# Candidates among crystals of space group R-3m for a required density of states near the Fermi level

Which of 8 crystals of space group R-3m has a density of states near the Fermi level of 0.44 states/eV per atom, within 0.01 states/eV per atom? The density of states near the Fermi level is calculated with rev-vdW-DF2 in VASP, one candidate at a time. Prior to these calculations, all structures were relaxed using rVV10.

The following table gives the mean atomic mass, already known, for every candidate.

| candidate | mean atomic mass (u) |
|---|---|
| Ge2Sn3 | 100 |
| Sn2C3 | 55 |
| Si2C3 | 18 |
| Ge2C3 | 36 |
| Ga3Ge2 | 71 |
| Ge2Pb3 | 153 |
| Si3Ge2 | 46 |
| In3Ge2 | 98 |

In earlier results for crystals of space group R-3m, the mean atomic mass and the density of states near the Fermi level mostly rise together: a higher mean atomic mass is accompanied by a higher density of states near the Fermi level. The choice of candidates follows this trend.

Starting with Sn2C3, the result is 0.24 states/eV per atom. The value falls short of the target. Next, Ge2Sn3 is chosen for its higher mean atomic mass (100 u), and 0.54 states/eV per atom is obtained. A straight line through the last two results puts the target at a mean atomic mass of about 85 u. Of the remaining candidates, In3Ge2 comes nearest (98 u) and gives 0.49 states/eV per atom. As the value lies above the target, Ga3Ge2 is selected, having a lower mean atomic mass of 71 u. It gives 0.45 states/eV per atom. This crystal is accordingly taken as the one that was looked for, and no further crystals are examined.